Using VASP and HSE06, we sought the pressure at which the mean nearest-neighbour distance of SrSiO3 (cubic perovskite) comes to 1.9626 Å, with a tolerance of 0.0020 Å. Runs are available only at 0, 5, 10 and 15 GPa.

The first run, at 0 GPa, gives 1.9777 Å. With the value too high and given that pressure usually brings the atoms closer together, the search continues at 10 GPa: 1.9515 Å.

From a straight line through the last two runs, the estimate is 5.8 GPa. The run at 5 GPa, nearest to it, gives 1.9640 Å. The target, 1.9626 Å, is met within tolerance, and the search ends.